Among 16 crystals that contain selenium, we look for a band gap of 1.719 eV, allowing a tolerance of 0.090 eV. The band gap is computed with WC in FLEUR, one candidate at a time. The calculations start from structures that had been relaxed with PBE.

As a guide, the known values of the mean atomic mass are listed below for each candidate.

| candidate | structure | mean atomic mass (u) |
|---|---|---|
| PtMoSe4 | Cmmm | 101.15 |
| Cd4TeSe3 | P-43m | 101.77 |
| ZnCd3SeS3 | P3m1 | 72.22 |
| CdSe | wurtzite | 95.69 |
| TaCu3Se4 | P-43m | 85.93 |
| InSe | rock salt | 96.90 |
| MgCd3SeS3 | P3m1 | 67.09 |
| K8SeO3 | Pm-3m | 36.65 |
| MgSe | rock salt | 51.64 |
| MnCdSe2 | R3m | 81.32 |
| InTlSeS | P4/mmm | 107.56 |
| MgZn2SeS2 | P3m1 | 49.69 |
| Sc4Se3S | Pm-3m | 56.10 |
| NaLiSe | half-Heusler | 36.30 |
| CrSe | wurtzite | 65.48 |
| Li2Se | antifluorite | 30.95 |

For crystals that contain selenium, earlier results indicate that the band gap is mostly smaller when the mean atomic mass is higher. The search makes use of this.

A first calculation for MgCd3SeS3 yields 1.207 eV. Since the result is too low, the next candidate should have a lower mean atomic mass. We choose MgSe, with 51.64 u, and obtain 1.763 eV. This crystal matches the target of 1.719 eV within the tolerance and is the one that was looked for.